The aim is to find the uniaxial strain along z that gives HfS2 (CdI2 type) a pressure of 0.32 GPa, within 0.04 GPa. This is worked out with a series of calculations using PBE+D3(BJ) in the unnamed code. The choice is limited to the settings that can actually be calculated, namely -3, -2.5, -2, -1.5, -1, -0.5, +1.5, +2, +2.5 and +3 %.

A first calculation at +3 % yields -0.44 GPa. With the current value too low, we can use a simple physical fact. Stretching a crystal lowers the pressure in it. Following this, the search moves to -0.5 % and obtains 0.11 GPa.

A linear estimate from the last two runs points to about -1.84 %. The nearest setting we can use is -2 %, and it gives 0.48 GPa. The last two runs, joined by a straight line, reach the target at roughly -1.35 %. So the next run is at -1.5 %, the nearest setting available, giving 0.34 GPa. With this result inside the tolerance, the search is complete after four runs.

Here is the full list of runs, set out in the order in which they were made.

| strain (%) | pressure (GPa) |
|---|---|
| 3 | -0.44 |
| -0.5 | 0.11 |
| -2 | 0.48 |
| -1.5 | 0.34 |